Which of 15 crystals of space group Cm that contain sulfur has a Debye temperature of 372 K, within 7 K? Candidates are calculated one at a time with MACE-MPA-0 in MACE. Previous calculations give the mean nearest-neighbour distance of all candidates. They are shown in the following table.

| candidate | mean nearest-neighbour distance (Å) |
|---|---|
| Zn3HgSe2S2 | 2.4289 |
| MgCd4Te4S | 2.7403 |
| Nb5Se3S | 2.6250 |
| Zn4Hg4Se3S5 | 2.4409 |
| MnZnCd2S4 | 2.4297 |
| Al3InS6 | 2.3123 |
| Zn6TeSO4 | 2.0969 |
| ZnHg3Se2S2 | 2.5147 |
| Zr2Hf2SeS7 | 2.5644 |
| Sn4Te2SeS5 | 2.6759 |
| Zr2Sn2SeS7 | 2.5914 |
| ZnPb3Se2S2 | 2.6120 |
| Zn2CdTe2S | 2.5170 |
| MgCu2SiSe3S | 2.3046 |
| Sn4Pb2Se5S | 2.9976 |

We rely on a trend found in earlier results for crystals of space group Cm that contain sulfur. A larger mean nearest-neighbour distance there mostly comes with a lower Debye temperature. This trend informs which candidate to try.

Candidate 1 is Sn4Te2SeS5. Its Debye temperature is 215 K. Too low a result calls for a smaller mean nearest-neighbour distance. The candidate Al3InS6, at 2.3123 Å, gives 376 K. This value is within the tolerance. The search ends with this crystal, after two runs.